Locating a target effective hole mass within crystals of space group Cc

Among 9 crystals of space group Cc, one with an effective hole mass of 0.26 mₑ, within 0.02 mₑ, is sought. The effective hole mass is calculated for one candidate at a time at the PBEsol level with VASP. The minimum direct gap of each candidate, as known from earlier calculations, is listed in the following table.

| candidate | minimum direct gap (eV) |
|---|---|
| Al2GaAs3 | 1.39 |
| Ga3As2P | 0.87 |
| Zn4SiS6 | 1.60 |
| Al2Se3 | 1.84 |
| Zn4SnS6 | 1.18 |
| AlIn2As3 | 0.34 |
| Zn4GeS6 | 1.26 |
| SrLa2P2Cl2 | 1.06 |
| Al2GaSb3 | 0.90 |

In previous results for crystals of space group Cc, the minimum direct gap and the effective hole mass tend to rise together, so a larger minimum direct gap is taken to indicate a larger effective hole mass when candidates are selected.

The search begins with Ga3As2P, for which an effective hole mass of 0.12 mₑ is calculated. A larger minimum direct gap is sought next because the value is too low, and SrLa2P2Cl2, with a minimum direct gap of 1.06 eV, gives 0.67 mₑ. A linear estimate from the last two results puts the target near a minimum direct gap of 0.92 eV. The nearest remaining candidate, Al2GaSb3, with 0.90 eV, yields 0.13 mₑ. The search was concluded without a match. Based on the results obtained and the selection rule applied, the sought crystal is expected to have a minimum direct gap between 0.90 eV and 1.06 eV, but no untried candidate falls within this interval. The closest result, 0.13 mₑ, was obtained for Al2GaSb3.